# Search over strain along [0001] under uniaxial stress for the target band gap of AlGa2InO6 (R3)

For AlGa2InO6 (R3), we vary the strain along [0001] under uniaxial stress and calculate the band gap with PBEsol in Quantum ESPRESSO until it meets 2.522 eV, within 0.009 eV. For this question, the workflow performs runs at -3, -1.5, 0, +1.5 and +3 % and at no intermediate setting.

The search begins at 0 %, with a result of 2.674 eV. The value lies above the target. A single run gives no direction, so we try +3 % next and obtain 2.523 eV. With the result inside the tolerance around the target of 2.522 eV, the search finishes after two runs.